Which of 10 crystals that contain silver has a bulk modulus of 224.57 GPa, within 7.00 GPa? The bulk modulus is calculated with PBEsol in the unnamed code for one candidate at a time. Formation energy from earlier calculations, by candidate:

| candidate | structure | formation energy (eV/atom) |
|---|---|---|
| NaAgCl2 | Pmmm | -1.134 |
| CuAg3 | I4/mmm | 0.076 |
| HfAgSn | P-62m | -0.157 |
| Ag2Au7 | P-31m | -0.033 |
| Co2AgMo | P4/mmm | 0.423 |
| CdCuAgSiS4 | I-4 | -0.510 |
| Sc2GaAg | P4/mmm | -0.491 |
| TiAgRu2 | I-4m2 | 0.060 |
| Al4Co2AgRu | I4/mmm | -0.478 |
| LiIn2AgSe4 | I-4 | -0.606 |

Guide for the choice: in earlier results on crystals that contain silver, those with a higher formation energy mostly had a higher bulk modulus.

1. The first candidate is NaAgCl2, with a bulk modulus of 37.37 GPa.
2. That is too low. Next comes a crystal with a higher formation energy: TiAgRu2, at 0.060 eV/atom. It gives 225.67 GPa.

TiAgRu2 meets the target of 224.57 GPa with 225.67 GPa, after two runs.